This report covers a search for the pressure that gives InAu4Sb (F-43m) a volume per atom of 20.12 Å³ within 0.06 Å³, based on PBEsol calculations in GPAW. The available settings are limited to 0, 2, 4, 6 and 8 GPa, and no runs are possible in between.

Starting at 2 GPa, the result is 19.84 Å³. The result so far is too low, and pressure lowers the volume per atom. On that basis the search continues with 0 GPa, which returns 20.16 Å³. The search ends here, since the result is close enough to the target. Total: two runs.